# A target transverse speed of sound among crystals of four elements

We're looking through 13 crystals of four elements for a transverse speed of sound of 2.38 km/s, with a tolerance of 0.10 km/s. The transverse speed of sound of each candidate is calculated with PBEsol in the unnamed plane-wave code as we go. From earlier calculations we already know the mean nearest-neighbour distance of each candidate:

| candidate | mean nearest-neighbour distance (Å) |
|---|---|
| Cd3HgSe3S (R3m) | 2.58 |
| Mg2BeCd2Te5 (R3m) | 2.68 |
| CuAgRhIr (P3m1) | 2.64 |
| Al2Ag2TeSe3 (C2) | 2.48 |
| Zn6Te3SeS2 (P31m) | 2.42 |
| Na2AlGaS4 (I-4) | 2.39 |
| ScGa4In3O12 (C2/m) | 1.98 |
| BaNaTi2O6 (P4/mmm) | 2.12 |
| AlGaInAs3 (Imm2) | 2.49 |
| Ti2RuC2N (P-3m1) | 2.12 |
| HfAlCoRh (P4mm) | 2.61 |
| AlInCdO4 (R3m) | 1.99 |
| HfNbV2N4 (P3m1) | 2.11 |

Going by earlier results for crystals of four elements, those whose mean nearest-neighbour distance is larger mostly have a transverse speed of sound that is lower. That steers the next pick.

The first candidate is Ti2RuC2N, and it gives 4.39 km/s.

That is too high, so a crystal with a larger mean nearest-neighbour distance comes next: HfAlCoRh, with a mean nearest-neighbour distance of 2.61 Å. It gives 2.43 km/s.

Here we have it: this crystal is the one we wanted.